At what strain along [100] under uniaxial stress does the minimum direct gap of BPO4 (I222) reach 6.13 eV, to within 0.02 eV? Calculations with LDA in SIESTA answer the question. Before any of these values were calculated, the structures were relaxed using PBE+D3(BJ). Any answer has to come from a short list, since runs are available at -1.5, 0, +1.5 and +3 % and nowhere in between.

The first run, at -1.5 %, gives 6.29 eV. The search began at an extreme setting, and the result came out too high. That leaves settings on one side only. Trying +1.5 % next gives 5.96 eV. If the last two results are joined by a straight line, the target lies at about 0.0 %. The nearest setting available, 0 %, gives 6.12 eV. That is within the tolerance, so the search stops here.

The table below lists every calculation described above, in the order in which it was carried out.

| strain (%) | minimum direct gap (eV) |
|---|---|
| -1.5 | 6.29 |
| 1.5 | 5.96 |
| 0 | 6.12 |